Out of 10 crystals of space group C2/m, we want the one with an effective electron mass of 0.169 mₑ, within 0.020 mₑ. Candidates are calculated in turn with LDA, using VASP. Earlier calculations give the minimum direct gap of each candidate. The table below lists them.

| candidate | minimum direct gap (eV) |
|---|---|
| Ti3SnO8 | 1.6 |
| Mg3Zn2O5 | 3.1 |
| YSc3In2N6 | 0.6 |
| Li5AuCl6 | 3.0 |
| AlInCu2O4 | 1.3 |
| Li5AgCl6 | 3.6 |
| Zr2SiGeO8 | 1.3 |
| Zn3CdO4 | 0.5 |
| YScInN3 | 0.9 |
| ScInCu2O4 | 1.4 |

For crystals of space group C2/m, earlier results point to a pattern: when the minimum direct gap is larger, the effective electron mass is mostly larger as well. We choose candidates with that in mind.

1. The first candidate is YScInN3, and its effective electron mass comes out as 0.291 mₑ.
2. Too high. We move to a smaller minimum direct gap and take Zn3CdO4, with 0.5 eV, which gives 0.176 mₑ.

That matches the target 0.169 mₑ within the tolerance, so this is the crystal we wanted.